This entry tracks the search for the biaxial strain in the (0001) plane that brings the minimum direct gap of BeCdSeS (P3m1) to 0.844 eV, within 0.020 eV, using optB86b-vdW calculations in VASP. Runs exist for -2.25, -1.5, -0.75 and 0 % and for no other settings.

The search begins at 0 %, with a result of 0.939 eV.

An extreme setting was tried first. The value there is too high. Only one direction is left open. Setting -1.5 % is run next. It yields 0.745 eV.

The last two points, joined by a straight line, hit the target at about -0.73 %. At -0.75 %, the nearest setting on offer, the result is 0.847 eV.

That result is within the tolerance, which ends the search.